Which of 12 films with (010) faces that contain antimony has a surface energy of 0.48 J/m², within 0.01 J/m²? We calculate the surface energy for one candidate at a time with PBEsol in GPAW. The table lists the mean nearest-neighbour distance of each candidate from earlier calculations.

| candidate | crystal structure | film | mean nearest-neighbour distance (Å) |
|---|---|---|---|
| CoSbS(010) | Pmn2_1 | 9.6 Å | 2.2697 |
| In2BiSb(010) | P2_1/m | 4.8 Å | 3.1033 |
| Al2In3SbAs4(010) | Cm | 4.3 Å | 2.5097 |
| Ga4InSb2As3(010) | Cm | 4.2 Å | 2.4800 |
| Al4SbAs2P(010) | Cm | 10.2 Å | 2.4253 |
| Ga4SbAs3(010) | Cm | 8.2 Å | 2.4642 |
| In3Sb2P(010) | Imm2 | 13.4 Å | 2.6359 |
| Ga5SbAs4(010) | Imm2 | 10.2 Å | 2.4751 |
| GaIn2Sb3(010) | Imm2 | 20.3 Å | 2.7094 |
| AlGa2Sb3(010) | Imm2 | 13.0 Å | 2.6397 |
| In3SbAsP(010) | Cm | 8.7 Å | 2.5907 |
| In3SbP2(010) | Imm2 | 6.5 Å | 2.5824 |

Among films with (010) faces that contain antimony, a larger mean nearest-neighbour distance mostly goes with a lower surface energy. Earlier results show this, and the search uses it. The first candidate is In2BiSb(010). Its surface energy comes out as 0.41 J/m². Too low. We pick a candidate with a smaller mean nearest-neighbour distance, GaIn2Sb3(010) (2.7094 Å). The result is 0.48 J/m². This is the one that was looked for. The search stops after two runs.